Which of the 14 point defects in crystals that contain gallium has a change in volume per atom of −0.923 %, within 0.100 %? We calculate the change in volume per atom of one candidate after another with PBE+D3(BJ) in the unnamed plane-wave code.

Earlier calculations provide the distance to the site's neighbours for each of the candidates, which we collect in the table below.

| candidate | crystal structure | defect | mean distance to neighbours (Å) |
|---|---|---|---|
| GaIn3Se3S | P3m1 | I-doped, cell of 32 atoms | 2.987 |
| Ga4TeSe3 | P3m1 | I-doped, +2.4% biaxial strain in the (0001) plane, cell of 32 atoms | 2.827 |
| Al2Ga2Se3S | P3m1 | Bi-doped, cell of 48 atoms | 2.736 |
| AlGaIn2Se3S | P3m1 | Ge-doped, cell of 32 atoms | 2.589 |
| GaS | R-3m | Ge-doped, +2.4% biaxial strain in the (0001) plane, cell of 28 atoms | 2.480 |
| Ga3InSe2S2 | P3m1 | Pb-doped, cell of 32 atoms | 2.704 |
| GaIn2Se3 | P1 | Cd-doped, cell of 36 atoms | 2.671 |
| Ga3InTe2Se2 | P3m1 | I-doped, cell of 32 atoms | 2.953 |
| GaCuS2 | Pmn2_1 | As-doped, cell of 32 atoms | 2.381 |
| GaInSe2 | Pm | Zn-doped, cell of 32 atoms | 2.502 |
| Ga4Te3Se | P-3m1 | Sb-doped, cell of 48 atoms | 2.608 |
| Ga3TlGe4Te4 | Cm | Sn-doped, cell of 24 atoms | 2.801 |
| GaSe | R3m | Bi-doped, +2% biaxial strain in the (0001) plane, cell of 28 atoms | 2.684 |
| Ga2GeSe | R3m | Sn-doped, cell of 64 atoms | 2.626 |

Since earlier results for point defects in crystals that contain gallium show that a larger distance to the site's neighbours mostly comes with a larger change in volume per atom, we choose the next candidate with this in mind.

Bi-doped GaSe is calculated first, and its change in volume per atom is −0.098 %. That is too high, so the next candidate should have a smaller distance to the site's neighbours: Zn-doped GaInSe2, with 2.502 Å, which gives −0.884 %. We have therefore found the crystal in question and can stop here.